### Screening crystals that contain lead by mean nearest-neighbour distance

Calculations with PBEsol in VASP 6.6.1 are run on 10 crystals that contain lead, one after the other, until one has a mean nearest-neighbour distance of 1.951 Å within 0.030 Å. Known values of the mean atomic mass for all candidates:

<table>
<tr><th>candidate</th><th>structure</th><th>mean atomic mass (u)</th></tr>
<tr><td>Si5Ge4PbC2</td><td>Cm</td><td>55</td></tr>
<tr><td>Zr2Pb3S7</td><td>I4/mmm</td><td>86</td></tr>
<tr><td>Hf4Ni4Si3Pb</td><td>P-43m</td><td>103</td></tr>
<tr><td>AuPdPb4Sb4</td><td>C222</td><td>162</td></tr>
<tr><td>HfAl2PbO6</td><td>Imm2</td><td>54</td></tr>
<tr><td>ZnPb2TeSe2</td><td>I4/mmm</td><td>128</td></tr>
<tr><td>Mg4PbSe2S3</td><td>I4mm</td><td>56</td></tr>
<tr><td>Ge2SnPb</td><td>R3m</td><td>118</td></tr>
<tr><td>Zn2SnPbSb2As2</td><td>Fmm2</td><td>106</td></tr>
<tr><td>GePb4C</td><td>Cm</td><td>152</td></tr>
</table>

For crystals that contain lead, a higher mean atomic mass mostly goes with a larger mean nearest-neighbour distance. The choice of candidate follows this.

1. We start with AuPdPb4Sb4, which gives 2.847 Å.
2. Too high. Next is HfAl2PbO6, whose mean atomic mass is lower at 54 u. The result is 1.961 Å.

This crystal matches the target. No further candidates are needed.